For MnFe2Co (R-3m), the strain along [11-20] under uniaxial stress is varied until the uniaxial stress is within 0.20 GPa of -1.08 GPa. All runs use MACE-MPA-0 in MACE 0.3.16. Calculations are available only at -2, -1, +1 and +2 %.

At -2 %, the first calculation yields -2.60 GPa. -1 % is chosen next. The value so far is too low, and more stretching needs more tensile stress. The run with -1 % gives -0.95 GPa.

This is within the tolerance, and the search ends. The interpolated setting for exactly -1.08 GPa is about -1.08 %.